The minimum optical phonon frequency of crystals of space group P3m1 and how to select by it

Consider 8 crystals of space group P3m1. Using PBEsol in the unnamed code, we calculate the minimum optical phonon frequency candidate by candidate until one reaches 58.6 cm⁻¹ within 4.0 cm⁻¹. The table below lists, for each candidate, the bulk modulus obtained in earlier calculations.

```
candidate   bulk modulus (GPa)
Zn2HgTe2Se                50.5
TaSi2C3                  213.7
TaVGe                    167.0
SnPb7                     31.0
TaWSiC                   263.9
Zn3TeS2                   65.1
Al5InPN5                 153.4
ZnHgTeSe                  47.8
```

The search is guided by a trend seen in earlier results for crystals of space group P3m1. In these, the ones with a higher bulk modulus mostly have a higher minimum optical phonon frequency as well.

For ZnHgTeSe, our first candidate, the result is 24.3 cm⁻¹. We are below the target and therefore move to a higher bulk modulus. For Al5InPN5, at 153.4 GPa, we find 58.0 cm⁻¹. This is the crystal we were looking for, and it took two runs to find it.